# Picking one of the crystals of three elements by its maximum zone-centre phonon frequency without LO shift

The target is a maximum zone-centre phonon frequency without LO shift of 789.95 cm⁻¹, with a tolerance of 20.00 cm⁻¹. There are 10 crystals of three elements to choose from. We calculate them one at a time, with PET-OMAD-S in UPET 0.3.1. Earlier calculations give the volume per atom of each candidate. The table below lists these values.

```
candidate                 volume per atom (Å³)
ZrHf4N5 (I4/m)                           11.45
TaCuSe3 (Amm2)                           19.78
CrMoO6 (P4mm)                            13.60
Al6Sb5As (Pm)                            28.01
BaWO3 (cubic perovskite)                 13.08
Co3NiSi4 (R3)                            10.65
LaScGe (I4/mmm)                          24.78
CsLaSe2 (R-3m)                           35.00
Al7SbAs6 (R3m)                           23.71
TiWN (Cm)                                11.86
```

The volume per atom is a good guide here. For crystals of three elements, earlier results show that a larger volume per atom mostly means a lower maximum zone-centre phonon frequency without LO shift. We choose candidates with this in mind. First we calculate CsLaSe2. The result is 139.33 cm⁻¹. The result is below what we want. We turn to CrMoO6, which has a smaller volume per atom of 13.60 Å³. Its calculation gives 1047.21 cm⁻¹. A linear estimate from the last two results places the target near a volume per atom of 19.66 Å³. The closest remaining candidate is TaCuSe3, at 19.78 Å³, giving 242.65 cm⁻¹. After three runs, the search has not found the crystal it was looking for. The search rule and the results so far both point to a volume per atom between 13.60 Å³ and 19.78 Å³. We checked the remaining candidates against this range. None of them falls inside it. For comparison, the closest result was 1047.21 cm⁻¹, for CrMoO6.